Searching crystals of two elements for a target density

This search covers 15 crystals of two elements. The goal is a density of 18.8 g/cm³ within 0.6 g/cm³, and we calculate candidates one at a time using EAM in LAMMPS.

The following table gives the known mean atomic mass of each candidate.

```
candidate   structure  mean atomic mass (u)
Al7Cu            C2/m                  31.6
MgAl2            Cmmm                  26.1
FePt3            R-3m                 160.3
AgAu4            Immm                 179.2
Fe7Ni          P4/mmm                  56.2
Al5Cu            C2/m                  33.1
Ni2Au          I4/mmm                 104.8
TiTa7            P2/m                 164.3
CoW15           Pm-3m                 176.0
AlNi            P2_13                  42.8
AlPd7           Fm-3m                  96.5
Fe3Ni5             Pm                  57.6
CoNi3            Cmmm                  58.8
Ni5Cu              Cm                  59.5
TiAg3      Cu3Au type                  92.9
```

Among crystals of two elements, a higher mean atomic mass has mostly gone with a higher density in earlier results. We use that to guide the choice.

1. The first candidate is CoNi3, and its density comes out as 8.9 g/cm³.
2. Below the target. FePt3 has a higher mean atomic mass, 160.3 u, and gives 19.1 g/cm³.

That matches the target of 18.8 g/cm³, and the search ends after two runs.